This section follows a search for the biaxial strain in the (0001) plane that brings the maximum zone-centre phonon frequency without LO shift of TaNbC2 (P-6m2) to 679.4 cm⁻¹, with a tolerance of 0.9 cm⁻¹, based on PBE runs in CP2K. Runs are available at -0.8, 0, +0.8 and +1.6 % and at no other settings, which means the setting in question can only be one of these.

The initial run is made at +0.8 % and gives 677.1 cm⁻¹. Being too low, this value calls for a second run to settle the direction, made at 0 % and giving 672.9 cm⁻¹.

From a straight line through the last two runs, the target should be reached at about +1.24 %. The next run is therefore made at +1.6 %, the nearest setting available, and gives 681.8 cm⁻¹. The search ended without a setting inside the tolerance. Between the neighbouring settings +0.8 % and +1.6 %, the results bracket 679.4 cm⁻¹, yet both miss it by too much. The closest is +0.8 % with 677.1 cm⁻¹, while linear interpolation places the target near +1.19 %.